The aim is to identify the biaxial strain in the (110) plane for which the volume per atom of Ba2HfTiO6 (P4/mmm) equals 14.140 Å³ to within 0.030 Å³. This is addressed by calculations with the chgnet package at the CHGNet 0.3.0 level. Only the settings -1.6, -0.8, 0, +0.8 and +1.6 % could be sampled in the runs.

The initial run is performed at −1.6 % and gives 13.751 Å³.

Because stretching a crystal usually gives it more volume, and the current value is too low, the search was moved to −0.8 %. There, 13.883 Å³ was obtained.

The straight line through the two latest values crosses the target at roughly +0.76 %. Accordingly, +0.8 % is chosen as the nearest available setting, and 14.156 Å³ is obtained.

The result therefore agrees with the target of 14.140 Å³ within the tolerance, so no further runs were made. In total, three runs were required.